## Adjusting the thickness of a film with (11-20) faces to obtain a chosen surface energy for Al2SbP (R3m)

To find the thickness of a film with (11-20) faces at which Al2SbP (R3m) has a surface energy of 0.87 J/m², within 0.01 J/m², a series of PET-OMAD-S+D3(BJ) calculations was run in UPET 0.3.1. Only the settings 6.2, 10.3, 14.4 and 18.5 Å were available for the runs.

We start at 6.2 Å, where the calculation yields 0.95 J/m². The opening run sat at one end of the available settings, and the value it produced was too high. The remaining candidates all lie on one side, so 10.3 Å comes next. Its result is 0.89 J/m². Since the change was in the right direction but too small, the next calculation goes further, to 14.4 Å, and gives 0.87 J/m². That value is close enough to the target of 0.87 J/m², and no further runs are needed.